Screening crystals that contain hafnium by mean nearest-neighbour distance

Target: a mean nearest-neighbour distance of 2.14 Å, give or take 0.03 Å. Candidates: 14 crystals that contain hafnium. Method: PBE in CP2K, one crystal per run.

The table lists the known mean atomic mass of each candidate.

```
candidate,structure,mean atomic mass (u)
HfTaC2,P4/mmm,95.9
Zr2HfTiO8,Cmmm,44.7
Hf3Nb2C5,I4/mmm,78.1
Hf3NbSi8,C222,71.1
HfTaSi4,P2/c,78.6
ZrHfSO,P-6m2,79.4
Na8HfO6,R-3,30.6
Hf12CoAgBi4,P-62m,174.7
BaZrHfPbO6,Pmmm,71.0
ZrHfSe4,Pc,97.6
Hf4Mo2BN,P-3m1,116.3
HfTi2N3,P2/m,52.7
Hf2AlRu3,P-3m1,114.5
ZrHfGeSnO8,I-4,49.1
```

The choice is guided by earlier results for crystals that contain hafnium, in which a higher mean atomic mass mostly meant a larger mean nearest-neighbour distance.

Starting with ZrHfGeSnO8, we get a mean nearest-neighbour distance of 1.95 Å. Too low. So next a crystal with a higher mean atomic mass: HfTaSi4, whose mean atomic mass is 78.6 u. It gives 2.57 Å. The last two results, on a straight line, point to a mean atomic mass of about 58.1 u. HfTi2N3 is closest with 52.7 u and gives 2.16 Å. That matches the target of 2.14 Å, so this crystal is the one, found after three runs.